## Transverse strain of TiAg (P4/nmm) as a function of strain along [100] under uniaxial stress

We search for the strain along [100] under uniaxial stress that brings the transverse strain of TiAg (P4/nmm) to 0.54 % within 0.05 %, using LDA in SIESTA. We can run calculations only at -1.5, -0.75, +0.75 and +1.5 %.

The search begins at +0.75 %, which gives −0.24 %.

The current result is too low, and a crystal that is stretched in one direction usually shrinks across it. The search therefore tries −1.5 % next and obtains 0.51 %. This lies within the tolerance around the target of 0.54 %, so the search stops after two runs.